Tuning the volume per atom of TiTaSiGe (Pmmn) through the biaxial strain in the (100) plane

To find the biaxial strain in the (100) plane at which TiTaSiGe (Pmmn) attains a volume per atom of 16.14 Å³, within 0.04 Å³, we performed a series of MACE-MPA-0 calculations with MACE. Since runs are possible only at -1.2, 0, +1.2 and +2.4 %, the answer is restricted to these values.

Starting at 0 %, we obtain 15.89 Å³. It is known that stretching a crystal usually gives it more volume. As the current result was too low, this pointed to +2.4 % as the next setting, and the run there gave 16.25 Å³. From a linear estimate through the previous two runs, the target should lie at about +1.7 %. The closest setting that can be used is +1.2 %, and it gives 16.07 Å³. The target of 16.14 Å³ falls between the results obtained at +1.2 % and +2.4 %, which are neighbours among the available settings. Neither result is within the tolerance, however, and the search therefore found no setting. The closest is +1.2 %, which gave 16.07 Å³, while linear interpolation puts the crossing at about +1.7 %.